Target: band gap of Al6GaInN8 (Pm) equal to 2.568 eV ± 0.010 eV, varying the strain along [010] under uniaxial stress. Method: LDA, run in CP2K. All calculations use structures previously relaxed with PBEsol. Only the settings -2.4, -1.2, 0, +1.2 and +2.4 % can be computed.

Starting at +2.4 %, the result is 2.663 eV.

With +1.2 %, the next run gives 2.619 eV. This setting was chosen because the first run, made at the outermost available setting, gave a value above the target, which leaves settings on one side only.

A straight line through the last two runs reaches the target at about -0.2 %. The nearest available setting is 0 %, which gives 2.567 eV.

The tolerance is met, and no further runs are needed. The search took three runs.

The runs are summarized in the following table, in chronological order.

```
strain (%)  band gap (eV)
2.4                 2.663
1.2                 2.619
0                   2.567
```